Sought here is the pressure at which Tl3AsS3 (R3m) attains a lattice parameter a of 9.308 Å, within 0.030 Å, as calculated with r2SCAN in VASP 6.6.1. Calculations can only be run at 0, 2, 4 and 6 GPa.

Starting at 0 GPa, the calculation yields 9.705 Å. Because pressure usually shortens the lattice parameters, a value that is too high calls for a move toward 2 GPa. The run there gives 9.466 Å. A straight line through the last two runs reaches the target at about 3.3 GPa. The nearest available setting is 4 GPa, which gives 9.303 Å. That is close enough to 9.308 Å, so the search stops after three runs.